Which biaxial strain in the (001) plane gives MnAlCo2 (Heusler) a magnetocrystalline anisotropy per volume of 0.381 MJ/m³, within 0.050 MJ/m³? Runs with LDA in GPAW settle this. Before these calculations, the structures were relaxed with PBEsol. We may carry out runs at -1.5, -0.75, 0, +0.75 and +1.5 % and at no intermediate or additional settings.

A first calculation at -0.75 % yields 0.254 MJ/m³. Too low, but the direction cannot be judged from one point. A second run at +0.75 % gives -0.253 MJ/m³.

Wrong direction. The next run is on the other side, at -1.5 %, and gives 0.497 MJ/m³. Between the neighbouring settings -1.5 % and -0.75 % the result passes 0.381 MJ/m³, but neither comes within the tolerance. The best available is -1.5 %, giving 0.497 MJ/m³. Drawing a straight line between the two results, the target would be reached at about -1.14 %.